For GaP (zinc blende), we look for the shear strain between [110] and [001] that brings the mean nearest-neighbour distance to 2.344 Å, within 0.001 Å. Each run uses PET-MAD-S 1.6 in UPET. The runs are limited to 0, +1.5, +3 and +4.5 %, and nothing in between.

We begin with 0 %, which gives 2.359 Å.
Starting at an end of the range, we get a value that is too high. That leaves one direction to search in. +3 % comes next and gives 2.344 Å.
This one lands close enough to 2.344 Å, inside the tolerance, and the search ends.